Among 11 crystals of space group P3m1 that contain carbon, I looked for one with a shear modulus of 72 GPa within 7 GPa, calculating the shear modulus with PET-OMAD-S in UPET 0.3.1 for one candidate at a time.

The following table gives the previously calculated formation energy for each candidate.

| candidate | formation energy (eV/atom) |
|---|---|
| TiNb3Si2C6 | 0.0096 |
| GePb2C | 1.0335 |
| TaNb2MoC2 | -0.4839 |
| HfTaVC3 | -0.7333 |
| GeSn2Pb4C | 0.6239 |
| TaNb3Si2C6 | 0.0445 |
| NbSiGeC | 0.1431 |
| Ta2WMo2C5 | -0.2576 |
| GePb5C4 | 1.3077 |
| V3Al2WC2 | -0.4606 |
| TiW3C2N2 | -0.5978 |

Within crystals of space group P3m1 that contain carbon, earlier calculations show that the shear modulus mostly moves against the formation energy, such that a higher formation energy means a lower shear modulus. The search followed this trend.

The search opened with HfTaVC3, which yielded 183 GPa. This is too high, so I turned to a crystal with a higher formation energy: NbSiGeC, whose formation energy is 0.1431 eV/atom. It gave 50 GPa. A straight line through the last two results puts the target at a formation energy of about -0.0019 eV/atom. Of the remaining candidates, TiNb3Si2C6 comes closest, at 0.0096 eV/atom, and it gave 65 GPa. This agrees with 72 GPa within the tolerance, so no further candidates needed to be examined.